# Screening crystals of three elements for a chosen longitudinal speed of sound

The question in this part is which of 14 crystals of three elements has a longitudinal speed of sound of 2.891 km/s, within 0.200 km/s, where the longitudinal speed of sound is calculated for one candidate at a time with MACE-MPA-0 in MACE. The following table summarises the volume per atom of each candidate as known from earlier calculations.

| candidate | structure | volume per atom (Å³) |
|---|---|---|
| Ga2GeS | I-42d | 22.79 |
| ZrHfN2 | Fdd2 | 11.94 |
| La2MgPb | P6_3/mmc | 31.75 |
| SrTiO2 | R3m | 16.75 |
| Ti3PtSi4 | Pm | 14.62 |
| Al6Sb5As | P-62m | 22.67 |
| Ti2N2O | Cmc2_1 | 16.86 |
| TiCo2W | P4/mmm | 13.03 |
| TiTaSi2 | Pmc2_1 | 14.98 |
| LaY3P4 | I4/mmm | 24.04 |
| Ti3NbC4 | Pm-3m | 10.50 |
| Ta2Nb3C5 | Immm | 11.33 |
| TiNbGe | P-62m | 16.26 |
| CrFeO3 | R3c | 10.46 |

Earlier results for crystals of three elements show that those with a larger volume per atom mostly have a lower longitudinal speed of sound, and this trend was used to guide the choice of candidates. The first candidate is TiTaSi2, whose longitudinal speed of sound comes out as 6.070 km/s. As this is too high, a crystal with a larger volume per atom was needed, so LaY3P4 (volume per atom of 24.04 Å³) came next and gave 5.901 km/s. The value is above the target, so the search moves to a candidate with a larger volume per atom. This is La2MgPb, whose volume per atom is 31.75 Å³, and it gives 2.846 km/s. That is within the tolerance, which identifies this crystal as the one being searched for.